Searching crystals of four elements for a chosen effective electron mass

Which of 15 crystals of four elements has an effective electron mass of 0.683 mₑ, within 0.020 mₑ? We calculated the effective electron mass one candidate at a time with LDA in GPAW 26.7.0. All structures were relaxed with HSE06 before these calculations. Earlier calculations give the minimum direct gap of each candidate, listed below.

```
candidate,structure,minimum direct gap (eV)
Li2InBS4,I-4,2.900
SrAgBiSe3,P2_1/m,0.694
Li8GeSnO8,Amm2,3.280
CaAu2SiS4,I222,2.164
Li8SiSnO8,Amm2,3.387
Li8ZrSnO8,Amm2,3.284
BaSrPb2O6,Imm2,0.382
RbGaSbH,P3m1,0.517
BeAg2SnS4,I-4,0.853
AlGa2As2P,Imm2,1.150
Li8TiSnO8,Amm2,3.469
Mg5HgSe2S4,P3m1,1.163
Au2SiPbS4,I222,1.540
Cu2HgSiS4,I-42m,0.431
Li8SnPbO8,Amm2,1.966
```

For crystals of four elements, earlier results show a larger effective electron mass mostly where the minimum direct gap is larger, so this trend guides the search.

A first calculation for AlGa2As2P yields an effective electron mass of 0.075 mₑ.

This is too low, so we turned to a crystal with a larger minimum direct gap: Li8TiSnO8, whose minimum direct gap is 3.469 eV, gives 0.746 mₑ.

Joining the last two results by a straight line suggests a minimum direct gap of roughly 3.251 eV. The closest remaining candidate is Li8GeSnO8, at 3.280 eV, which yields 0.589 mₑ.

The last two results, taken on a straight line, call for a minimum direct gap near 3.393 eV, and the best match remaining, Li8SiSnO8 with 3.387 eV, gives 0.667 mₑ.

The target, 0.683 mₑ, is thus matched within the tolerance, and the search ends with this crystal after four runs.